The question is which biaxial strain in the (010) plane brings the band gap of Bi2Se3 (Pnma) to 0.675 eV, within 0.004 eV. Calculations with LDA in PySCF answer it. All crystal structures come from an earlier relaxation with PBE+D3(BJ). The set of possible settings is limited to -2.4, -1.6, -0.8 and 0 %.

First setting: 0 %. Result: 0.702 eV.

The first setting lay at the edge of the range. The resulting value was too high. The search could only continue in one direction. It continued with -0.8 %. The value there is 0.676 eV.

The value falls inside the tolerance. The search took two runs in all.